### Screening crystals of space group I4/mmm for a target Debye temperature

Task: among 13 crystals of space group I4/mmm, find one with a Debye temperature of 918.0 K ± 10.0 K. Each candidate is calculated separately with PET-OMat-S in UPET.

For all candidates, the mean atomic mass is known in advance:

```
candidate  mean atomic mass (u)
VAg8                      101.5
CoNi2Sn6                   98.7
Al7CuRu8                   66.3
FeNi2                      57.7
ScPd7As2                   94.0
Al2GaN3                    27.6
Mn4Pt5                    132.8
SrMnBiAs                  106.6
Al2Ni5Pd                   56.7
Ti2AlAg                    57.6
FeCo8                      58.6
NiAgRh2                    93.1
LaMnBiAs                  119.4
```

Among crystals of space group I4/mmm, a higher mean atomic mass has mostly gone with a lower Debye temperature in earlier results, and the search uses this.

FeNi2 comes first and gives 461.9 K. Too low, so next comes a crystal with a lower mean atomic mass: Al2Ni5Pd, at 56.7 u. It gives 446.8 K. Al2Ni5Pd gives a result further from the target than its mean atomic mass would suggest. The mean atomic mass is not all that counts, and the search goes on. Since that is too low, Al2GaN3, with a lower mean atomic mass of 27.6 u, is next. Result: 914.2 K. The crystal fits the target 918.0 K. The search is finished.